Finding the share of S replaced by Se that gives LaS (rock salt) a chosen density

For LaS (rock salt), we look for the share of S replaced by Se that gives a density of 5.81 g/cm³, to within 0.04 g/cm³. Each run is an r2SCAN calculation in VASP 6.6.1. Only the settings 0, 25, 50, 75 and 100 % are open to calculation, and no values in between can be tried.

We begin at 0 % and obtain 5.58 g/cm³.

An extreme setting was used first, and it produced a value below what we want. The search can only go one way from there. The next run, with 25 %, gives 5.79 g/cm³. That is close enough to the target of 5.81 g/cm³, so we stop.